Si3Ge4Sn (P-43m): finding the biaxial strain in the (001) plane that gives the wanted volume per atom

For Si3Ge4Sn (P-43m), which biaxial strain in the (001) plane gives a volume per atom of 23.004 Å³? A result within 0.040 Å³ counts. We find out with MACE-MPA-0 in MACE 0.3.16. The calculations can be done at -2, -1, 0, +1 and +2 %. No other settings are available.

At 0 %, the first run gives 23.203 Å³.

The last value was too high. Since stretching a crystal usually gives it more volume, the right move is toward −2 %. The result there is 22.775 Å³.

A straight line through the last two runs reaches the target at about −0.9 %. The nearest available setting is −1 %. It gives 22.984 Å³.

The search ends here, after three runs, since this result meets the target within the tolerance.